Finding the shear strain between [110] and [001] that gives AlP (zinc blende) a target band gap

Target: a band gap of 2.93 eV for AlP (zinc blende), to within 0.01 eV, by varying the shear strain between [110] and [001]. Calculations were done with PBE0 in Quantum ESPRESSO 7.5. Before the calculations, the structures were relaxed using LDA. Calculations can only be run at the following settings: 0, +1.12, +2.25 and +3.38 %.

The first run, at +3.38 %, gives 2.74 eV. Starting from an extreme setting gave a value below the target. That leaves only the settings on one side, and +2.25 % comes next, at 2.81 eV. Linearly, the target should lie near +0.3 %. The closest setting available is 0 %, and it gives 2.93 eV. That falls within the tolerance, which ends the search after three runs.

For reference, the table below gives every run in the order it was made.

```
strain (%),band gap (eV)
3.38,2.74
2.25,2.81
0,2.93
```